The task is to find the share of Cl replaced by I at which KCl (rock salt) has a mean nearest-neighbour distance of 3.12 Å, within 0.02 Å. The calculations use PBEsol in VASP. The available settings are limited to 0, 25, 50, 75 and 100 %.

The search starts at 100 %. The result is 3.51 Å.

At the extreme setting of the first run, the value is too high. This leaves settings on one side only. The search moves to 75 %. It gives 3.44 Å.

The result is still short of the target, though it moved the right way. The next run, at 50 %, gives 3.35 Å.

The last step went the right way, but not far enough. The next run goes further, to 25 %. It gives 3.25 Å.

That moved toward the target but stopped short. A run further on, at 0 %, gives 3.12 Å.

This is within the tolerance. The search ends.